## Finding a target maximum atomic spin moment within films with (110) faces

One candidate at a time, PBEsol calculations in GPAW give the maximum atomic spin moment of 11 films with (110) faces until one reaches 0.8 μB, within 0.1 μB.

Earlier calculations give the mean nearest-neighbour distance of each candidate:

| candidate | crystal structure | film | mean nearest-neighbour distance (Å) |
|---|---|---|---|
| Mn2AlW(110) | Heusler | 8.3 Å | 2.488 |
| Ni(110) | fcc | 11.0 Å | 2.397 |
| Fe2CoRh(110) | Heusler | 6.1 Å | 2.461 |
| AlFe(110) | CsCl type | 6.0 Å | 2.458 |
| AlCo2Cu2(110) | Imm2 | 4.1 Å | 2.398 |
| TiFeSb(110) | half-Heusler | 6.2 Å | 2.437 |
| FePt(110) | P4/mmm | 5.7 Å | 2.634 |
| MnFeCoPt(110) | P4mm | 8.0 Å | 2.449 |
| AlCoCu(110) | half-Heusler | 3.9 Å | 2.366 |
| Fe(110) | bcc | 9.9 Å | 2.419 |
| Zr2Fe3Rh5(110) | – | 10 Å, Zr at the surface | 2.569 |

The choice rests on earlier results for films with (110) faces. There, the maximum atomic spin moment is mostly larger where the mean nearest-neighbour distance is larger.

To begin, Fe2CoRh(110) was calculated. It gives 3.0 μB. Too high. A crystal with a smaller mean nearest-neighbour distance comes next: AlCoCu(110), at 2.366 Å. It gives 0.7 μB. The search ends here, after two runs. This crystal is the one sought.